The question for MnCO3 (R-3c) is at which biaxial strain in the (0001) plane its volume per atom reaches 10.66 Å³, within 0.01 Å³. We answer it with PET-OMat-S calculations in UPET 0.3.1. The setup allows runs at -3, -2, -1 and 0 % only, and nothing in between.

Our first calculation was done at 0 %. It gives 10.77 Å³.

Our current value was too high. Physics helps here: stretching a crystal usually gives it more volume. That fixes the side of the next setting, -1 %, and the run there gave 10.66 Å³. This lies close enough to the target value of 10.66 Å³, so no further runs are needed.